The runs below seek the strain along [11-20] under uniaxial stress at which AlN (wurtzite) has a volume per atom of 10.713 Å³, within 0.010 Å³. All of them were carried out with PBE in VASP. Runs can be carried out at 0, +1, +2 and +3 % and at no other settings.

A first calculation at 0 % returns 10.631 Å³.

The value so far was too low, and since stretching a crystal usually gives it more volume, the search moved to +1 %, which gave 10.684 Å³.

From a straight line through the previous two points, the target should lie at about +1.5 %. The run at +2 %, the closest setting available, returns 10.736 Å³.

Between the neighbouring settings +1 % and +2 % the result passes the target of 10.713 Å³, but neither of them lands within the tolerance, and no setting satisfies the search. The nearest result belongs to +2 %, with 10.736 Å³. Interpolating linearly between the two gives an estimate of about +1.6 %.